## A crystal with a chosen maximum atomic spin moment among films that contain oxygen

Which of these 10 films that contain oxygen comes to a maximum atomic spin moment of 1.06 μB, within 0.10 μB? Each is calculated in turn with PBEsol using GPAW 26.7.0. The geometries come from an earlier relaxation with PBE.

For each candidate, the density of states near the Fermi level is already known from previous calculations:

```
candidate          crystal structure                     film  DOS within 0.2 eV of the Fermi level (states/eV per atom)
Ti3Nb3S2O10(100)                   –   10 Å, S at the surface                                                       0.52
Fe2NiO3(001)                       –  13 Å, Fe at the surface                                                       0.73
Mn2CdO3(110)                       –   9 Å, Cd at the surface                                                       0.56
MnO(110)                           –   9 Å, Mn at the surface                                                       0.58
MgCu2O3(010)                    Pmmn                    9.5 Å                                                       0.47
VO2(100)                    P4_2/mnm                    4.6 Å                                                       0.42
FeNiCuO3(001)                      –  13 Å, Cu at the surface                                                       0.54
TiRuO4(100)                     Cmmm                    6.5 Å                                                       0.61
Ti3Nb3Se2O10(100)                  –  10 Å, Se at the surface                                                       0.54
Sr2CrO4(001)                  I4/mmm                   12.7 Å                                                       0.42
```

Earlier results for films that contain oxygen show that those with a higher density of states near the Fermi level mostly have a larger maximum atomic spin moment. This guides the choice among the candidates. First comes MnO(110), whose maximum atomic spin moment is 4.23 μB. The last value is too high. A lower density of states near the Fermi level points to VO2(100), at 0.42 states/eV per atom, which gives 1.01 μB. This crystal is therefore the one sought, and the search ends after two runs.